Task: tune the share of Y replaced by Bi until YCuO2 (R-3m) has a lattice parameter c of 17.3073 Å, within 0.0200 Å. All runs are HSE06 in VASP 6.6.1. The available settings are limited to 0, 33.3, 66.7 and 100 %, and the answer must be sought among these.

First run at 100 %: 17.4064 Å.
Since the first run already used an extreme setting and its value was too high, the search can only move one way. 33.3 % is next and gives 17.2675 Å.
Going by a linear estimate, about 52 %. The nearest setting is 66.7 %, giving 17.3572 Å.
The target of 17.3073 Å falls between the results for 33.3 % and 66.7 %, two neighbouring settings, but neither is within the tolerance. The closest is 33.3 %, at 17.2675 Å. A straight line between the two results reaches 17.3073 Å at about 48 %.